**Identification of a crystal with a given ionisation energy among films with (010) faces**

For 10 films with (010) faces, the ionisation energy is not yet known. The crystal that reaches 5.3 eV, within 0.1 eV, is located by calculating the candidates successively with PBEsol in VASP. Earlier calculations provide the mean nearest-neighbour distance for every candidate. These values are given in the following table.

```
candidate          crystal structure    film  mean nearest-neighbour distance (Å)
Si4GeC(010)                       Cm   3.6 Å                                1.981
Al2GaInP4(010)                    Cm   9.8 Å                                2.364
OsP2(010)                       Pnnm  17.7 Å                                2.258
GaIn3P4(010)                      Cm   4.1 Å                                2.389
AlGaB2N4(010)                     Cm   4.2 Å                                1.573
Sc2Ge2Te3Se2(010)                 Cm   5.7 Å                                2.658
Sb4Te5Se(010)                     Cm   8.5 Å                                2.754
Al5InAs3P3(010)                   Cm  17.9 Å                                2.399
AlGa2As2P(010)                  Imm2   4.0 Å                                2.350
TaVO5(010)                    P2_1/m   3.7 Å                                1.766
```

For films with (010) faces, previous results indicate that the ionisation energy is mostly lower where the mean nearest-neighbour distance is larger. The choice of the next candidate is based on this trend. Sb4Te5Se(010) is calculated first and gives 4.9 eV. The value lies below the target. The search therefore turns to Al5InAs3P3(010), whose mean nearest-neighbour distance of 2.399 Å is smaller, and obtains 5.3 eV. This value agrees with the target of 5.3 eV within the tolerance, so this crystal is the one sought.